For Zr2AlRh4Sb (R-3m), we searched for the biaxial strain in the (0001) plane at which the volume per atom equals 16.09 Å³ to within 0.03 Å³, using PBEsol as implemented in the unnamed plane-wave code. The setting can take only the values -2, -1, 0, +1 and +2 %, and no other values were available for the calculations.

The search begins at 0 %, with a result of 16.21 Å³. At this point the value is too high. It is known that stretching a crystal usually gives it more volume. Following this, we chose -1 %, which gives 16.08 Å³. This value is close enough to the target of 16.09 Å³, and no further runs are needed.